Goal: find which of 10 crystals of space group P2/m that contain fluorine has a band gap of 4.72 eV, within 0.20 eV. We calculate the band gap one candidate at a time with PBEsol in the unnamed code.

Below, the table gives each candidate with its volume per atom from earlier calculations.

\begin{tabular}{lr}
\hline
candidate & volume per atom (Å³) \\
\hline
VCuCl2F & 16.78 \\
LuScF6 & 12.83 \\
RbKBi2F8 & 17.62 \\
LiCrF4 & 10.73 \\
VCuI2F & 22.43 \\
CsRbBi2F8 & 18.88 \\
LiVI2F & 23.44 \\
RbNaBi2F8 & 16.73 \\
LuYF6 & 14.08 \\
VNiI2F & 21.11 \\
\hline
\end{tabular}

For crystals of space group P2/m that contain fluorine, earlier results link a larger volume per atom to a smaller band gap in most cases. That guides which candidate comes next.

First candidate: LuScF6. Its band gap comes out at 5.01 eV. Since the value is too high, we try LuYF6, which has a larger volume per atom (14.08 Å³). Result: 6.94 eV. This does not fit the rule of thumb: LuYF6 lands further from the target. Other things besides the volume per atom matter, so we keep searching. We need a lower value and turn to RbKBi2F8, with a larger volume per atom of 17.62 Å³. It returns 4.63 eV. This is the crystal we want, and the search ends.